Which of 10 gallium-doped crystals has a substitution energy of 0.944 eV, within 0.050 eV? The substitution energy is calculated with PBE in the unnamed code, one candidate at a time. Earlier calculations give the following change in volume per atom for the candidates.

```
candidate,crystal structure,defect,change in volume (%)
Si3SnO8,Immm,"Ga-doped, cell of 48 atoms",2.0
Si2Ge,Cm,"Ga-doped, cell of 24 atoms",0.7
MgZn3Hg2S6,Cm,"Ga-doped, cell of 24 atoms",1.8
Al2PN,R3m,"Ga-doped, cell of 52 atoms",0.1
TiPt3Si4,Pm,"Ga-doped, cell of 32 atoms",0.6
CuAg11Sn4,Fmm2,"Ga-doped, cell of 32 atoms",-1.2
Ge2BiSb3Te8,P1,"Ga-doped, cell of 28 atoms",0.5
HgS,wurtzite,"Ga-doped, cell of 36 atoms",-0.5
LaMn2Si2,I4/mmm,"Ga-doped, cell of 25 atoms",1.1
CdHg2Te3,C2,"Ga-doped, cell of 24 atoms",-1.0
```

Earlier results for gallium-doped crystals show that those with a larger change in volume per atom mostly have a higher substitution energy. This guides the choice here. The search starts with Ga-doped Si3SnO8, which gives 3.599 eV. Too high. Next comes Ga-doped HgS, with a smaller change in volume per atom of -0.5 %, giving -0.883 eV. Joining the last two results by a straight line points to a change in volume per atom of about 0.5 %. Among the rest, Ga-doped Ge2BiSb3Te8, at 0.5 %, is closest. Its result is -0.296 eV. Below the target. A larger change in volume per atom is tried with Ga-doped MgZn3Hg2S6 (1.8 %), which gives 1.004 eV. The result exceeds the target, so the search moves to a smaller change in volume per atom: Ga-doped LaMn2Si2 (1.1 %) yields 0.912 eV. The match to 0.944 eV identifies this crystal as the one sought. Five runs were made in all.